Using r2SCAN in VASP, I searched 11 point defects in crystals that contain arsenic for a change in volume per atom of 0.48 %, within 0.10 %, one calculation at a time.

Here is the distance to the site's neighbours of each candidate, as found in earlier calculations.

<table>
<tr><th>candidate</th><th>crystal structure</th><th>defect</th><th>mean distance to neighbours (Å)</th></tr>
<tr><td>In3As2P</td><td>Imm2</td><td>16.7% Ge</td><td>2.49</td></tr>
<tr><td>BaPd2As2</td><td>P4/mmm</td><td>25% Sb</td><td>2.78</td></tr>
<tr><td>AlIn3As2P2</td><td>Cmm2</td><td>S-doped, cell of 32 atoms</td><td>2.60</td></tr>
<tr><td>Si3As4</td><td>P-43m</td><td>Sn-doped, cell of 28 atoms</td><td>2.61</td></tr>
<tr><td>Ga4As3N</td><td>Cm</td><td>16.7% Ge</td><td>2.46</td></tr>
<tr><td>In6As5N</td><td>P31m</td><td>Al-doped, cell of 36 atoms</td><td>1.89</td></tr>
<tr><td>GaInAs2</td><td>Cm</td><td>16.7% S</td><td>2.54</td></tr>
<tr><td>Ga2InAs3</td><td>Pmm2</td><td>Be-doped, cell of 24 atoms</td><td>2.30</td></tr>
<tr><td>GaInAsP</td><td>R3m</td><td>Si-doped, cell of 32 atoms</td><td>2.40</td></tr>
<tr><td>Ga2AsP</td><td>P3m1</td><td>Sn-doped, cell of 36 atoms</td><td>2.54</td></tr>
<tr><td>Nb2AsP</td><td>Cm</td><td>5.56% Hf</td><td>2.63</td></tr>
</table>

Earlier results for point defects in crystals that contain arsenic show that those with a larger distance to the site's neighbours mostly have a larger change in volume per atom, and I used this to guide my choice.

I started with Ga4As3N with 16.7% Ge, which gives -0.09 %. Since the value is too low, I chose GaInAs2 with 16.7% S, with a distance to the site's neighbours of 2.54 Å, which is larger. The result is 0.49 %. The result for GaInAs2 with 16.7% S is 0.49 %, close enough to 0.48 %, after two runs in total.